## Screening of films that contain tin for a target electron affinity

The question addressed was which of 10 films that contain tin attains an electron affinity of 3.933 eV, within 0.100 eV. The electron affinity was calculated successively for single candidates, using PBE with Quantum ESPRESSO 7.5.

From earlier calculations, the following values of mean nearest-neighbour distance are available for the candidates.

| candidate | crystal structure | film | mean nearest-neighbour distance (Å) |
|---|---|---|---|
| GeSnO4(100) | Pmn2_1 | 9.3 Å | 1.904 |
| TiSnO4(100) | I-4m2 | 5.8 Å | 1.932 |
| GeSn3C2(11-20) | P3m1 | 7.6 Å | 2.254 |
| SnPbO2(110) | Imma | 5.9 Å | 2.185 |
| SnO2(100) | Pbcn | 9.6 Å | 2.040 |
| GeSn4Te4Se(11-20) | R3m | 8.8 Å | 2.886 |
| SnS2(110) | Fd-3m | 10.5 Å | 2.551 |
| SnS(010) | Pnma | 8.1 Å | 2.570 |
| SnPb2Se2S(11-20) | P3m1 | 8.6 Å | 2.773 |
| Zr2SnO6(010) | – | 8 Å, Sn at the surface | 2.026 |

For films that contain tin, it was found earlier that the electron affinity is mostly smaller where the mean nearest-neighbour distance is larger. This trend is used in selecting candidates.

Zr2SnO6(010) was calculated first, yielding an electron affinity of 4.165 eV. A result above the target was obtained, so SnO2(100) was selected, having a larger mean nearest-neighbour distance of 2.040 Å. The calculation gave 6.856 eV. Against expectation, the value for SnO2(100) lies further from the target. Evidently the mean nearest-neighbour distance does not determine the outcome alone. The search was continued. Since the last result was too high, a candidate with a larger mean nearest-neighbour distance was taken. For GeSn4Te4Se(11-20) (2.886 Å), 3.990 eV was obtained. This crystal is therefore the one that was sought, and the search is ended.